Matching a required effective electron mass within crystals that contain magnesium

I ask which of 15 crystals that contain magnesium has an effective electron mass of 0.210 mₑ, within 0.010 mₑ, and calculate the effective electron mass for one candidate at a time with PBE in VASP.

For each candidate, the table gives its band gap from earlier calculations.

```
candidate           structure  band gap (eV)
MgHf2CdO6                  R3          3.500
MgZn3Te4                 P3m1          1.181
CaMg2HgSe4                R3m          0.617
MgHf2ZnO6              Pmc2_1          3.539
MgAgF3       cubic perovskite          2.068
Mg3Cd3SeS5               P31m          1.741
Mg2AsBr                  R-3m          0.702
Mg2ZnHgO4                Amm2          0.680
MgZnCd2Se4                 Pc          1.035
Mg5Cd3Se3S5                Cm          1.844
Mg3CdO4                    Cm          1.800
SrMg2Bi2                P-3m1          0.412
Mg2ZnCdO4              I4/mmm          0.534
MgZnSe2                  R-3m          0.312
MgGa2O4                spinel          3.092
```

The choice is guided by a trend seen earlier for crystals that contain magnesium. Where the band gap is larger, the effective electron mass is mostly larger as well.

I start with MgAgF3 and obtain 0.449 mₑ. To bring the value down I take MgZnSe2, whose band gap of 0.312 eV is smaller. It yields 0.213 mₑ. This is the crystal I was looking for.